Identifying one of the films with (010) faces that contain oxygen with a specified electron affinity

The task is to find which of 10 films with (010) faces that contain oxygen has an electron affinity of 5.567 eV, within 0.200 eV. The electron affinity is calculated for one candidate at a time with r2SCAN+rVV10 in VASP. The crystal structures were relaxed beforehand with r2SCAN.

From previous calculations, the following values of the band gap are known for the candidates.

```
candidate       crystal structure    film  band gap (eV)
Bi2O3(010)                 P2_1/c   8.1 Å            2.9
Sc2HfGeO7(010)                 Cm  13.2 Å            4.4
SnSiO4(010)                  Cmmm  12.9 Å            2.1
TiGeO4(010)                  Cmmm  12.9 Å            1.7
ZrGeO4(010)                P2_1/c   4.7 Å            3.5
KClO3(010)                 P2_1/m  11.2 Å            5.7
Ta2O5(010)                   Pmmn  19.5 Å            1.4
LiHC2O2(010)                  P-1   9.4 Å            3.4
NbVO5(010)                     Cm   9.2 Å            2.1
ZrO2(010)                  P2_1/c   5.2 Å            2.6
```

The choice is guided by a trend seen in earlier results for films with (010) faces that contain oxygen: where the band gap is larger, the electron affinity is mostly smaller. First, LiHC2O2(010) was calculated, giving 3.198 eV. The value lies below the target. The next calculation was for TiGeO4(010), which has a smaller band gap (1.7 eV), and the result was 6.432 eV. As the value is too high, the search moved to a larger band gap, choosing ZrO2(010) (2.6 eV). The calculation gave 1.393 eV. The result falls short of the target. The next candidate is therefore SnSiO4(010), whose band gap is smaller at 2.1 eV. Its result was 5.436 eV. The result matches the target of 5.567 eV, so this is the crystal that was looked for. The search took four runs.